Target product of resistivity and mean free path of HfH2 (I4/mmm) and the corresponding biaxial strain in the (001) plane

For HfH2 (I4/mmm), the biaxial strain in the (001) plane that brings the product of resistivity and mean free path to 19.21 ×10⁻¹⁶ Ω m² within 0.09 ×10⁻¹⁶ Ω m² was sought through calculations with r2SCAN in the unnamed code. Results can be obtained at -1.6, -0.8, 0, +0.8 and +1.6 %, and at no other settings.

The calculation at 0 %, the first of the series, gave 18.95 ×10⁻¹⁶ Ω m². As the value was too low and the direction of change was not yet known, a second run was made at +0.8 %. It gave 19.25 ×10⁻¹⁶ Ω m². With this, the target was reached to within the tolerance after two runs in total.